The volume per atom of LaAlO3 (cubic perovskite) is to be brought to 10.65 Å³, within 0.02 Å³, by choice of the strain along [110] under uniaxial stress. Runs at several settings are calculated with PBE+D4 in VASP 6.6.1. Runs can be performed at the following settings only: -3, -1.5, 0, +1.5 and +3 %.

The first run is made at +1.5 %, and 10.93 Å³ is obtained.

It is known that stretching a crystal usually gives it more volume. With the current value too high, the search was therefore moved to 0 %, which gave 10.83 Å³.

From a straight line through the last two results, the target is expected near -2.7 %. The run is made at -3 % and gives 10.65 Å³.

With this, the target of 10.65 Å³ is met within the tolerance, and the search is ended.